The maximum atomic spin moment of 10 crystals of space group P2/m is not yet known. One with 2.72 μB, within 0.10 μB, is wanted. They are calculated one at a time with PBEsol in GPAW.

Earlier calculations provide the volume per atom of every candidate. The table shows them.

| candidate | volume per atom (Å³) |
|---|---|
| MnGaSe2I | 25.532 |
| MnCr3Te4 | 20.930 |
| MnWB8 | 7.860 |
| MnFeNiPt | 12.200 |
| MnGaSe2Br | 23.540 |
| FeNiPtIr | 13.019 |
| HfCrCuSe4 | 19.537 |
| MnGaSe2Cl | 22.062 |
| FeCoNiPt | 12.057 |
| Al5CoCu3 | 15.210 |

In crystals of space group P2/m, volume per atom and maximum atomic spin moment mostly rise together, according to earlier results. So a larger volume per atom points to a larger maximum atomic spin moment. This guides the choice.

1. The search starts with MnGaSe2Br. The result is 4.09 μB.
2. The result lies above the target. Next is Al5CoCu3, with a smaller volume per atom of 15.210 Å³. It gives 0.59 μB.
3. A straight line through the last two results reaches the target at a volume per atom near 20.279 Å³. The closest candidate still left is MnCr3Te4 (20.930 Å³), which gives 3.49 μB.
4. A linear estimate from the last two results gives a volume per atom of about 19.411 Å³. The nearest remaining candidate is HfCrCuSe4, with 19.537 Å³. Its result is 2.66 μB.

Its value meets the target of 2.72 μB. This is the crystal that was looked for.